The question considered here is the biaxial strain in the (010) plane at which Al3GaO6 (Cm) attains a band gap of 3.6 eV, with a tolerance of 0.1 eV. Calculations with PBEsol, carried out in ABINIT, are used to answer it. All calculations used structures that had previously been relaxed with PBE. Calculations are available only at 0, +1.5, +3 and +4.5 %.

A first calculation at +1.5 % yields 3.4 eV. Since the result falls short of the target and the direction of the dependence is not yet known, a further run follows at 0 %. The result there is 3.6 eV. With this result inside the tolerance, the search is complete after two runs.